### Finding a set Young's modulus among crystals that contain nitrogen

Target: a Young's modulus of 46 GPa, within 10 GPa. Candidates: 15 crystals that contain nitrogen. Each is calculated in turn with PET-OMAD-S in UPET. Known volume per atom, taken from earlier calculations, per candidate:

| candidate | structure | volume per atom (Å³) |
|---|---|---|
| HfN | WC type | 11.7 |
| Ta3NbCN3 | Cm | 13.1 |
| W3MoN4 | P-6m2 | 10.0 |
| AlGa2In2N5 | I-4m2 | 12.7 |
| Ga4SbP2N | P-4m2 | 19.3 |
| NaLiN2O6 | R-3 | 10.9 |
| Sc8AlInN10 | P2/m | 11.0 |
| Ta2Nb2CN | P3m1 | 13.5 |
| Ti2MoCN2 | I4/mmm | 9.6 |
| B5P3N2 | R3m | 9.3 |
| Al4SbAs2N | Pmm2 | 20.1 |
| LaAl2N3 | P-3m1 | 11.0 |
| Sr2BN2Cl | R-3m | 20.2 |
| Al3As2N | I-4m2 | 17.8 |
| La2Sc3N5 | Immm | 13.7 |

For crystals that contain nitrogen, earlier results indicate that the Young's modulus is mostly lower where the volume per atom is larger. The search uses this to decide which candidate to try.

Starting with La2Sc3N5 gives a Young's modulus of 209 GPa. Too high, so the search moves to a larger volume per atom. Ga4SbP2N has 19.3 Å³ and gives 101 GPa. This is too high. The next candidate is Sr2BN2Cl, whose volume per atom is larger, at 20.2 Å³. It gives 41 GPa. This is the one that was looked for, with the target of 46 GPa met.